### A wanted effective hole mass within a set of crystals of two elements

Among 13 crystals of two elements, we look for an effective hole mass of 1.59 mₑ, within 0.08 mₑ. The effective hole mass of each candidate is calculated in turn, with r2SCAN in the unnamed code.

Earlier calculations provide the band gap for all candidates, listed here.

| candidate | structure | band gap (eV) |
|---|---|---|
| TiO2 | I4_1/amd | 2.53 |
| NaH | rock salt | 4.40 |
| Sc2O3 | Pna2_1 | 4.74 |
| Cs3Sb | Fm-3m | 1.28 |
| SiSe2 | C222_1 | 2.29 |
| SrO | rock salt | 3.80 |
| Ga4C3 | R-3m | 0.52 |
| GeC | zinc blende | 1.90 |
| Si7Ge | Pmm2 | 0.72 |
| Si5Sn3 | P-43m | 0.69 |
| SiO2 | P4_12_12 | 6.34 |
| TiO2 | Pbcn | 3.05 |
| Si5Ge3 | Cm | 0.68 |

For crystals of two elements, earlier results give a useful rule: the band gap and the effective hole mass mostly rise together, so a larger band gap points to a larger effective hole mass. We let this guide the search.

1. Our first calculation is for Cs3Sb, with a result of 0.82 mₑ.
2. Since we are below the target, we move to a larger band gap. The candidate is TiO2 (Pbcn) (3.05 eV), and it gives 1.54 mₑ.

So this crystal fits the target within the tolerance, and we stop here.